## Search over share of Rb replaced by Na for a given lattice parameter a of RbMgF3 (cubic perovskite)

The aim is to find the share of Rb replaced by Na at which the lattice parameter a of RbMgF3 (cubic perovskite) reaches 4.0820 Å, to within 0.0090 Å. This is answered with PBE calculations in VASP 6.6.1. It should be borne in mind that the workflow permits runs at 0, 25, 50, 75 and 100 % alone.

The search begins at 50 %, where the value is 4.0354 Å.
That is too low, but which way to go is not yet known from one run. A trial at 25 % gives 4.0797 Å.
With this the target of 4.0820 Å is met to within tolerance, and no further runs are needed.